## Mg2ZnCdO4 (P3m1): finding the right biaxial strain in the (11-20) plane for a target volume per atom

Take Mg2ZnCdO4 (P3m1). Which biaxial strain in the (11-20) plane gives it a volume per atom of 12.964 Å³, to within 0.020 Å³? We'll find out by running PBEsol in the unnamed plane-wave code. We can't pick any setting we like. We can run at -2, -1, 0, +1 and +2 %, and only there.

The first run is at 0 %, and it gives 12.851 Å³. The last value was too low. We know stretching a crystal usually gives it more volume. That tells us the side to search. +1 % is next, and it gives 12.967 Å³.

This one is within the tolerance. So we are finished. It took two runs. Between the runs, an interpolation puts exactly 12.964 Å³ near +0.97 %.